## The mean nearest-neighbour distance of InN (wurtzite) as a function of thickness of a film with (11-20) faces

Using PET-OMAD-S in UPET 0.3.1, we look for the thickness of a film with (11-20) faces at which InN (wurtzite) reaches a mean nearest-neighbour distance of 2.1174 Å, allowing a deviation of 0.0009 Å. We cannot choose the setting freely, because runs are possible only at 5.4, 7.2, 9 and 10.7 Å.

The search begins at 7.2 Å, where the value is 2.0976 Å. Too low, then. To learn which way to go, a second run is made at 10.7 Å, and it gives 2.1169 Å. At 10.7 Å the result is 2.1169 Å, which meets the target of 2.1174 Å after two runs.